Among 14 crystals that contain indium, I wanted one with a shear modulus of 34.69 GPa, to within 4.00 GPa. The shear modulus was calculated with PBEsol in VASP 6.6.1 for one candidate at a time.

The formation energy of each candidate is already known from earlier calculations, and I list it in the table below.

```
candidate              formation energy (eV/atom)
TaInPt (half-Heusler)                     −0.3821
ScAl2InN4 (I-4)                           −1.1499
Sc3Ga2InN6 (P3m1)                         −1.0514
Al2In2SbAs3 (Amm2)                        −0.2239
HfInCu2 (Heusler)                         −0.2081
Li2InPt (F-43m)                           −0.5645
GaInP2 (P-4m2)                            −0.2812
Sc3InO (Pm-3m)                            −1.5928
Sc3Al2InN6 (Pmm2)                         −1.3659
GaIn3S4 (Pm)                              −0.5396
Li2ScInO4 (I-4m2)                         −2.4313
GaIn4P5 (Imm2)                            −0.2319
LiIn2Ir (Heusler)                         −0.3408
YInN2 (P4/mmm)                            −0.8373
```

In earlier results for crystals that contain indium, the shear modulus is mostly lower when the formation energy is higher. This trend guides the choice. For Li2ScInO4, the first one I calculated, the shear modulus is 62.78 GPa. To bring the value down I chose Sc3InO, with a higher formation energy (−1.5928 eV/atom). It gives 70.10 GPa. Sc3InO broke the rule of thumb, moving away from the target, so formation energy is only a rough guide. The search continued. Since the result is above the target, I picked Sc3Ga2InN6, with a higher formation energy of −1.0514 eV/atom. Its result is 112.04 GPa. The result for Sc3Ga2InN6 moved away from the target, against the rule of thumb, so formation energy is not all that counts. I continued the search. To bring the value down I chose Al2In2SbAs3, with a higher formation energy (−0.2239 eV/atom). It gives 29.42 GPa. A straight line through the last two results puts the target at a formation energy of about −0.2767 eV/atom. The nearest candidate left is GaInP2 (−0.2812 eV/atom), and it gives 40.45 GPa. Too high. I moved to GaIn4P5, whose formation energy is higher at −0.2319 eV/atom, and got 35.35 GPa. That matches the target of 34.69 GPa within the tolerance, so this crystal is the one, found after six runs.